### Hunting for a particular c-axis Drude plasma energy among crystals of space group P-3m1

Which of 14 crystals of space group P-3m1 has a c-axis Drude plasma energy of 5.349 eV, to within 0.200 eV? To find out, the c-axis Drude plasma energy is calculated for one candidate at a time with PBEsol in Quantum ESPRESSO. For each candidate, the volume per atom has already been calculated. Those values are as follows.

```json
[
  {"candidate": "NiRu2", "volume per atom (Å³)": 12.567},
  {"candidate": "Al3NiRh2", "volume per atom (Å³)": 12.784},
  {"candidate": "TiAl2", "volume per atom (Å³)": 16.271},
  {"candidate": "YAl2Si2", "volume per atom (Å³)": 19.590},
  {"candidate": "CaAl2Si2", "volume per atom (Å³)": 20.569},
  {"candidate": "Ti2TaC2N", "volume per atom (Å³)": 10.071},
  {"candidate": "NiMo2", "volume per atom (Å³)": 13.861},
  {"candidate": "Zr2HfN3", "volume per atom (Å³)": 11.652},
  {"candidate": "HfNbC2", "volume per atom (Å³)": 12.245},
  {"candidate": "Al3NiCu2", "volume per atom (Å³)": 12.397},
  {"candidate": "HfTaC2", "volume per atom (Å³)": 12.189},
  {"candidate": "LiTiS2", "volume per atom (Å³)": 15.242},
  {"candidate": "Hf2NbCN2", "volume per atom (Å³)": 11.354},
  {"candidate": "ZrTi", "volume per atom (Å³)": 19.568}
]
```

Earlier results for crystals of space group P-3m1 show that those with a larger volume per atom mostly have a lower c-axis Drude plasma energy, which helps to guide the choice.

1. We start with Al3NiCu2, which gives 6.356 eV.
2. That is too high, so the next candidate should have a larger volume per atom: NiMo2, with 13.861 Å³. It gives 4.248 eV.
3. A straight line through the last two results puts the target at a volume per atom of about 13.096 Å³. The nearest of the remaining candidates is Al3NiRh2, at 12.784 Å³, and it gives 5.285 eV.

This is the crystal being sought, so the search ends here.